Determination of the biaxial strain in the (001) plane that gives K4Li2AsP (Amm2) a specified in-plane stress

For K4Li2AsP (Amm2), the biaxial strain in the (001) plane is sought at which the in-plane stress equals −0.50 GPa within a tolerance of 0.10 GPa. The in-plane stress is calculated with PBE using Quantum ESPRESSO 7.5. Calculations are available only at -3, -1.5, +1.5 and +3 %.

A first calculation at +1.5 % yields 0.46 GPa. Because more stretching needs more tensile stress, a value that is too high points to −3 % as the next setting. This run gives −1.20 GPa.

A linear estimate from the last two runs places the target at about −1.1 %. The run is made at −1.5 %, the nearest available setting, and gives −0.55 GPa. This satisfies the tolerance. The search therefore ends, having required three runs in total.

All runs are listed in the following table in the order of their execution.

| strain (%) | in-plane stress (GPa) |
|---|---|
| 1.5 | 0.46 |
| −3 | −1.20 |
| −1.5 | −0.55 |